## Identifying a crystal with a prescribed ionisation energy among films that contain selenium

The goal was to identify which of 12 films that contain selenium has an ionisation energy of 4.991 eV to within 0.060 eV. For this purpose, the ionisation energy was calculated with PBEsol in Quantum ESPRESSO 7.5, one candidate after another. For each candidate, the mean nearest-neighbour distance obtained in earlier calculations is given in the table below.

```
candidate,crystal structure,film,mean nearest-neighbour distance (Å)
LaSeF(11-20),P6_3/mmc,8.4 Å,2.548
MgCd4Se5(100),I-4m2,4.3 Å,2.548
Zn2SeS(11-20),R3m,5.8 Å,2.301
Pb3SeS2(110),I4/mmm,11.9 Å,2.764
Hg5Te4Se(010),Cm,6.8 Å,2.719
Cd5Se2S3(11-20),R3m,4.2 Å,2.475
PbSe(001),rock salt,9.3 Å,2.958
Zn3Cd2SeS4(11-20),R3m,4.0 Å,2.319
CdHgSeS(11-20),R3m,6.4 Å,2.515
SnPb2Te2Se(11-20),P-3m1,4.4 Å,2.871
ZnHgSe2(11-20),P3m1,8.3 Å,2.453
InAgSeS(11-20),R3m,7.7 Å,2.493
```

Since earlier results for films that contain selenium show that a lower ionisation energy is mostly found where the mean nearest-neighbour distance is larger, the search was directed accordingly. We began with MgCd4Se5(100), for which the calculation yields 5.798 eV. This is above the target, so we turned to a crystal with a larger mean nearest-neighbour distance, namely Pb3SeS2(110) (2.764 Å), which gives 4.402 eV. A straight line through the last two results puts the target at a mean nearest-neighbour distance of about 2.673 Å. Of those left, Hg5Te4Se(010) comes nearest (2.719 Å), and it gives 4.960 eV. Hg5Te4Se(010) meets the target with 4.960 eV, after three runs in total.